We want the biaxial strain in the (0001) plane at which Ni2BiAs (P-6m2) has a density of 9.850 g/cm³, give or take 0.010 g/cm³. I used PET-MAD-S 1.6 in UPET 0.3.1 to find it. Any run would have to use one of -1.5, -0.75, 0, +0.75 and +1.5 %.

The first run, at 0 %, gives 9.986 g/cm³. The current value is too high. The relevant fact here is that stretching a crystal usually lowers its density. Following it, the next setting is +0.75 %. That run gives 9.922 g/cm³. From the last two runs, a linear estimate gives about +1.59 %. The closest available choice is +1.5 %. The result there is 9.852 g/cm³. That result meets the target within the tolerance. No further runs are needed.

Below are all the runs I just described, in the order they were made.

| strain (%) | density (g/cm³) |
|---|---|
| 0 | 9.986 |
| 0.75 | 9.922 |
| 1.5 | 9.852 |